**Screening crystals of space group P3m1 for a target basal-plane lattice thermal conductivity at 300 K**

Calculations with r2SCAN in the unnamed code are carried out on 10 crystals of space group P3m1, one at a time, to find one with a basal-plane lattice thermal conductivity at 300 K of 58.8 W/(m K), within 2.0 W/(m K). Values of the Debye temperature from earlier calculations are available for each candidate and are shown in the table below.

```json
[
  {"candidate": "In2AsP", "elastic Debye temperature (K)": 273.6},
  {"candidate": "ZnCd3Te2Se2", "elastic Debye temperature (K)": 175.3},
  {"candidate": "AlIn2AsP2", "elastic Debye temperature (K)": 328.9},
  {"candidate": "Al3GaIn2Sb6", "elastic Debye temperature (K)": 252.4},
  {"candidate": "Al2GaSbAs2", "elastic Debye temperature (K)": 340.9},
  {"candidate": "Ga2InAs2P", "elastic Debye temperature (K)": 327.0},
  {"candidate": "AlGaIn4N6", "elastic Debye temperature (K)": 447.4},
  {"candidate": "Al3GaIn2As6", "elastic Debye temperature (K)": 323.7},
  {"candidate": "Mg2ZnCdO4", "elastic Debye temperature (K)": 401.4},
  {"candidate": "Si5Sn", "elastic Debye temperature (K)": 492.7}
]
```

In earlier results for crystals of space group P3m1, those with a higher Debye temperature have mostly shown a higher basal-plane lattice thermal conductivity at 300 K. The search makes use of this relation when selecting candidates. Starting with Al3GaIn2Sb6, the result obtained is 17.9 W/(m K). As the result is too low, a candidate with a higher Debye temperature is taken next. For AlGaIn4N6 (447.4 K), the calculation gives 60.8 W/(m K). With this result the search is complete after two runs. The crystal matches 58.8 W/(m K) within the tolerance.